# Finding the biaxial strain in the (010) plane that gives MnSiN2 (Pna2_1) a set volume per atom

Goal: a volume per atom of 11.243 Å³ ± 0.010 Å³ for MnSiN2 (Pna2_1), by varying the biaxial strain in the (010) plane. Calculations: PET-OMat-S, UPET 0.3.1. Runs are possible only at -1, -0.5, 0, +0.5 and +1 %.

A first run at 0 % yields 11.135 Å³. So far the value is too low, and stretching a crystal usually gives it more volume. This points to +1 %, giving 11.247 Å³. This lies within the tolerance. Done after two runs.